Finding the biaxial strain in the (001) plane that sets the strain normal to the plane of HfO2 (P2_1/c)

Question: at which biaxial strain in the (001) plane does the strain normal to the plane of HfO2 (P2_1/c) reach −1.1 %, within 0.1 %? We answer this with PET-MAD-S 1.6+D3(BJ) calculations in UPET. The list of possible settings is fixed: -1.5, -0.75, +0.75 and +1.5 %. Runs at other settings are not possible.

Run 1 is at −1.5 % and gives 1.5 %. The last result is too high. The relevant physics is that a crystal that is stretched in a plane usually gets thinner across it. +0.75 % lies on the side this suggests. Its result is −0.7 %.

Drawing a straight line through the last two results gives about +1.16 %. The next run is at +1.5 %, the nearest option. The result is −1.3 %. The target of −1.1 % lies between the results for +0.75 % and +1.5 %. These two settings are neighbours. Neither result falls within the tolerance. The nearest is +1.5 %, at −1.3 %. A linear estimate puts the matching setting at about +1.25 %.